For V2S5 (Cmmm), runs with PBE in VASP 6.6.1 search for the pressure that brings the volume per atom to 21.684 Å³, within 0.020 Å³. Sampling is restricted to 0, 0.5, 1 and 1.5 GPa, with nothing in between.

A first calculation at 0.5 GPa returns 21.818 Å³. It is known that pressure lowers the volume per atom. With the current value too high, that points to 1 GPa, and the run there gives 21.674 Å³. This falls within the tolerance, so the search for 21.684 Å³ ends with two runs.